Which of 9 crystals of space group R3m attains a maximum zone-centre phonon frequency without LO shift of 646 cm⁻¹, within a tolerance of 20 cm⁻¹? Candidates are calculated in turn, at the r2SCAN level in VASP 6.6.1.

For each candidate the volume per atom has been computed before, and the results are set out here.

| candidate | volume per atom (Å³) |
|---|---|
| GaBAs2 | 18.14 |
| MgS | 22.58 |
| MgHgTe2 | 34.61 |
| MgHfO3 | 13.76 |
| MgSnN2 | 14.06 |
| PtGeTeS | 20.14 |
| AlBSb2 | 23.83 |
| MgHgS2 | 24.29 |
| MgHgSe2 | 27.87 |

Which candidate to try is decided with reference to crystals of space group R3m, for which earlier work shows that a larger volume per atom is mostly accompanied by a lower maximum zone-centre phonon frequency without LO shift.

The calculation for MgS, the first candidate, yields 380 cm⁻¹.

The value lies below the target, and MgHfO3, whose volume per atom of 13.76 Å³ is smaller, is tried next. The result is 703 cm⁻¹.

A linear estimate places the target at a volume per atom of about 15.32 Å³, and the remaining candidate nearest to it is MgSnN2, whose volume per atom is 14.06 Å³. Its result is 679 cm⁻¹.

As the result exceeds the target, the next candidate should have a larger volume per atom. GaBAs2, with 18.14 Å³, yields 648 cm⁻¹.

This is the crystal that was sought, and the search ends after four runs.